Target minimum direct gap: a search over crystals that contain sulfur

Which of 13 crystals that contain sulfur has a minimum direct gap of 1.95 eV, within 0.10 eV? We compute the minimum direct gap one candidate at a time with r2SCAN in VASP 6.6.1.

Each candidate with its known mean atomic mass:

```
candidate          mean atomic mass (u)
Mg5ZnS6 (C2/m)                    31.61
Pb5Se3S2 (R-3m)                  133.70
Ca2SF2 (P-3m1)                    30.04
BeS (wurtzite)                    20.54
In4SeC2S (I-4)                    74.29
Cd4TeS3 (P-43m)                   84.18
Zn3CdTeSeS2 (Cm)                  72.41
SrHfS3 (P3m1)                     72.46
GaInCdS4 (P222)                   60.74
CaBe6CdS8 (P-42m)                 28.94
LuTlS2 (R-3m)                    110.87
Cd2SeS (R-3m)                     83.96
K5AgS3 (P-62m)                    44.39
```

Earlier results show that, for crystals that contain sulfur, the minimum direct gap is mostly smaller when the mean atomic mass is higher. This guides which candidate comes next. We start with In4SeC2S, which gives 0.79 eV. Below the target, hence GaInCdS4 next, whose mean atomic mass of 60.74 u is lower. Result: 2.00 eV. That matches 1.95 eV within tolerance, and this crystal is the one looked for, found after two runs.